We want the pressure at which the volume per atom of TaInAg2O5 (P4mm) reaches 13.7 Å³, within 0.1 Å³. PBE calculations in VASP answer this. We can run the calculation only at 0, 5, 10 and 15 GPa.

Run one uses 0 GPa and yields 15.0 Å³. Our current result is too high. Because pressure lowers the volume per atom, we choose 5 GPa next. That run gives 14.2 Å³. The last two runs give a linear estimate of about 8.1 GPa. We choose 10 GPa, the closest setting, and find 13.6 Å³. This lies within the tolerance of the target, so the search ends.